At which strain along [001] under uniaxial stress does Co3PtSi2Ge2 (Pm) attain a uniaxial stress of −1.69 GPa, to within 0.40 GPa? This was determined from PBEsol calculations performed with CP2K 2026.2. Calculations are available only at the following settings: -2, -1, +1 and +2 %.

The search started at −2 % with a result of −3.41 GPa. It is known that more stretching needs more tensile stress. As the value so far was too low, the search moved to +1 %, where the result was 1.78 GPa. From a linear estimate based on the last two runs, the target should be reached near −1.0 %. The run at −1 %, the nearest available setting, gives −1.76 GPa. The result is within the tolerance, so no further runs were required.